The aim is to find which of 9 crystals of space group Pmmn has a maximum zone-centre phonon frequency without LO shift of 1002 cm⁻¹, within 20 cm⁻¹. The maximum zone-centre phonon frequency without LO shift is calculated for one candidate at a time with r2SCAN in the unnamed plane-wave code.

The candidates and their mean nearest-neighbour distances, taken from earlier calculations, are as follows.

\begin{tabular}{lr}
\hline
candidate & mean nearest-neighbour distance (Å) \\
\hline
ScGaN2 & 2.1308 \\
Ta2O5 & 1.9014 \\
Ag2GeO3 & 1.9110 \\
HfVN2 & 2.1366 \\
ScInN2 & 2.2520 \\
V2O5 & 1.6866 \\
YScN2 & 2.3003 \\
RuB2 & 1.9314 \\
Cu3Sn & 2.6093 \\
\hline
\end{tabular}

In selecting candidates, use was made of the observation that crystals of space group Pmmn with a larger mean nearest-neighbour distance mostly have a lower maximum zone-centre phonon frequency without LO shift, according to earlier results.

1. The first calculation, for HfVN2, yields a maximum zone-centre phonon frequency without LO shift of 682 cm⁻¹.
2. The result lies below the target, so V2O5, whose mean nearest-neighbour distance is smaller at 1.6866 Å, is calculated next. It yields 1055 cm⁻¹.
3. The value exceeds the target. The next candidate therefore has a larger mean nearest-neighbour distance: Ta2O5, at 1.9014 Å, which gives 1005 cm⁻¹.

This crystal is therefore the one sought.